**Screening crystals that contain gold for a target band gap**

Task: find which of 9 crystals that contain gold has a band gap of 4.1 eV, within 0.1 eV. The band gap is calculated for one candidate at a time, with HSE06@PBE in GPAW. Structures were not relaxed in these runs. They had been relaxed earlier with PBE.

Candidates and their known mean atomic mass:

```
candidate,mean atomic mass (u)
K5AuSb2 (R-3m),79.50
Au2SiS3 (Cc),86.37
NaAuF4 (I4/mcm),49.33
AgAuF4 (I4/mcm),63.47
K4AgAuBiSb (Cm),99.00
Rb5AuSb2 (R-3m),108.48
Cs2InAuBr6 (Pmn2_1),105.70
RbAgAu6S4 (Cm),125.28
Rb3Ag2AuC6N6 (P-1),45.85
```

Earlier results for crystals that contain gold show that a higher mean atomic mass mostly goes with a smaller band gap. This guides the choice. Start: RbAgAu6S4, with a band gap of 1.7 eV. Too low, so we look for a lower mean atomic mass. K5AuSb2 has 79.50 u. It gives 1.4 eV. The result for K5AuSb2 moved away from the target, against the rule of thumb. The mean atomic mass does not decide alone. The search continues. Being below the target, this result points to a crystal with a lower mean atomic mass. Rb3Ag2AuC6N6, whose mean atomic mass is 45.85 u, gives 4.5 eV. A straight line through the last two results puts the target at a mean atomic mass of about 50.19 u. Of those left, NaAuF4 comes nearest (49.33 u). It gives 4.1 eV. This is the crystal that was looked for. The search ends after four runs.